This section looks for a crystal among 8 crystals of space group P3m1 whose minimum direct gap is 0.675 eV, within 0.060 eV. Candidates are calculated one after another with LAK in VASP. These calculations start from structures that had already been relaxed with r2SCAN. For each candidate, the table gives the mean atomic mass, which is known beforehand.

| candidate | mean atomic mass (u) |
|---|---|
| Zn2BeS3 | 39.33 |
| Al5InSb6 | 81.69 |
| Al5InP6 | 36.30 |
| Si3Sn | 50.74 |
| Ga5InN6 | 45.62 |
| Al5InAs6 | 58.27 |
| Y2AlGaN4 | 41.32 |
| Al5InN6 | 27.81 |

Within crystals of space group P3m1, earlier results point to a smaller minimum direct gap for those with a higher mean atomic mass, in most cases. This serves as a guide in the search.

A first calculation for Al5InN6 yields a minimum direct gap of 2.148 eV. Since the value is above the target, a candidate with a higher mean atomic mass is chosen: Si3Sn, at 50.74 u. Its result is 0.694 eV. The search ends here, since this crystal meets the target of 0.675 eV.